For Cs4As3Cl3 (Cm), the biaxial strain in the (001) plane is varied until the strain normal to the plane reaches −0.568 % within 0.100 %. Each run is a PBEsol calculation in VASP. At present, the runs are limited to -2, -1, +1 and +2 %.

At −2 %, the starting run gives 1.529 %. It is known that a crystal that is stretched in a plane usually gets thinner across it. With the current value too high, the next setting is −1 %, and it gives 0.702 %.

A straight line through the last two runs reaches the target at about +0.5 %. The nearest available setting is +1 %, which gives −0.598 %. With the target of −0.568 % met within the tolerance, the search ends.